For SrTiGa2Pt2 (Imm2), the volume per atom depends on the pressure. The search seeks a volume per atom of 19.168 Å³, within 0.020 Å³. The calculations use SIESTA 5.4.2 with PBEsol. Runs can be made at 0, 0.5, 1 and 2 GPa only.

The search starts at 2 GPa. This gives 18.777 Å³. So far the value was too low. The search moved to 1 GPa because pressure lowers the volume per atom. This run gave 18.965 Å³. A straight line through the last two runs reaches the target at about −0.08 GPa. The nearest available setting is 0 GPa. It gives 19.171 Å³. The result lies within the tolerance. No further runs were needed.